I looked for the biaxial strain in the (0001) plane that brings the minimum direct gap of Sn3TeSe5 (R3) to 0.783 eV, within 0.005 eV, using r2SCAN+rVV10+SOC in the unnamed plane-wave code and trying one setting after another. Runs are possible only at -1.5, -0.75, 0, +0.75 and +1.5 %, so that is the set of settings to choose from.

The first setting was 0 %, with a result of 0.727 eV. Since the result was too low and one point alone gives no direction, I added a run at -1.5 %, which came out at 0.785 eV. Since this lies within the tolerance, the search was complete after two runs.